For AlBN2 (R3m), we seek the biaxial strain in the (0001) plane giving a bulk modulus of 267.17 GPa, with a tolerance of 3.00 GPa, from PBEsol calculations carried out in Quantum ESPRESSO. Calculations are available only at -1.6, -0.8, 0, +0.8 and +1.6 %.

Starting at 0 %, we obtain 252.55 GPa. A single run leaves the direction open, and the value is below the target. We therefore calculate at -1.6 % as well and obtain 279.09 GPa.

Drawing a straight line through the last two results gives about -0.88 % for the target. At -0.8 %, the nearest setting available, the result is 265.60 GPa. The result meets the target of 267.17 GPa within the tolerance, ending the search after three runs.